Finding the biaxial strain in the (001) plane at which Al2In3As5 (Cm) reaches a target volume per atom

Goal: find the biaxial strain in the (001) plane that gives Al2In3As5 (Cm) a volume per atom of 27.35 Å³, to within 0.04 Å³. Method: SevenNet-0 in SevenNet. Runs are possible only at -1.5, -0.75, 0, +0.75 and +1.5 %.

We start at −1.5 %. The result is 26.60 Å³. The value so far is too low. Since stretching a crystal usually gives it more volume, the next setting is 0 %. It gives 27.01 Å³.

Draw a straight line through the last two points. It hits the target near +1.24 %. The next run is at +1.5 % and gives 27.43 Å³. The runs at 0 % and +1.5 % lie on opposite sides of the target. A setting between them, +0.75 %, gives 27.22 Å³. We stop here with no setting found. The results for +0.75 % and +1.5 % lie on either side of 27.35 Å³, and no setting lies between them. Both miss the tolerance. The closest result is 27.43 Å³, from +1.5 %. The target would be reached at about +1.21 % on a straight line.